Target: a distance to the site's neighbours of 2.7581 Å ± 0.0040 Å for Al5GaAs6 (Cm). Parameter varied: share of Al replaced by Pb. Method: PET-OMat-S, UPET 0.3.1. No setting other than 0, 6.67, 10 and 20 % can be used in the runs.

An initial run at 10 % returns 2.7647 Å.

Above target, direction unknown. Second run at 20 %: 2.7801 Å.

The last two runs, joined by a straight line, place the target at about 5.7 %. At 6.67 %, the nearest setting available, the result is 2.7468 Å.

No setting meets the tolerance. The target of 2.7581 Å lies between the results for the neighbouring settings 6.67 % and 10 %, but neither result is close enough. The nearer is 10 %, with 2.7647 Å. A straight line between the two results reaches the target at about 8.8 %.